At which pressure does the lattice parameter a of Ba3ZnP2S (P4/mmm) reach 4.663 Å, within 0.003 Å? PBE calculations in GPAW are used to find out. Runs are restricted to 0, 0.5, 1 and 1.5 GPa, with no intermediate settings possible.

The search begins at 1.5 GPa, with a result of 4.601 Å. The value so far is too low. Since pressure usually shortens the lattice parameters, the next run uses 1 GPa, which gives 4.621 Å. A linear estimate from the last two points gives about −0.05 GPa. The closest setting available, 0 GPa, gives 4.664 Å. That matches the target of 4.663 Å within the tolerance, and the search stops here.